I need the strain along [001] under uniaxial stress at which ZrO2 (I4_1/amd) has a band gap of 6.501 eV, with a tolerance of 0.006 eV. To find it I ran PBE0@PBE calculations in GPAW at several settings. The geometries come from an earlier relaxation with PBEsol. Only the following settings can be run: -2.25, -1.5, -0.75 and 0 %.

A first calculation at -0.75 % yields 6.577 eV. This is above the target, but one run alone does not show the trend. The second run, at 0 %, gives 6.615 eV. The straight line through the last two results meets the target at about -2.25 %. At -2.25 %, the closest setting, the result is 6.503 eV. That meets the target within tolerance. I ended the search after three runs.

The table below lists every run described above, in the order I made them.

```
strain (%)  band gap (eV)
-0.75               6.577
0                   6.615
-2.25               6.503
```